The aim is to find the strain along [100] under uniaxial stress at which the volume per atom of Ti7NbN8 (C2/m) reaches 9.48 Å³, within 0.01 Å³. This is determined by calculations with PET-OMAD-S in UPET 0.3.1. The admissible settings for a run are limited to -2, -1, 0, +1 and +2 %.

At 0 %, the first run yields 9.44 Å³.

At this stage the result was too low. It is known that stretching a crystal usually gives it more volume. Accordingly, the search moved to +1 %, where the calculated value was 9.47 Å³. The target of 9.48 Å³ is reached at +1 %, with a value of 9.47 Å³. This completes the search after two runs.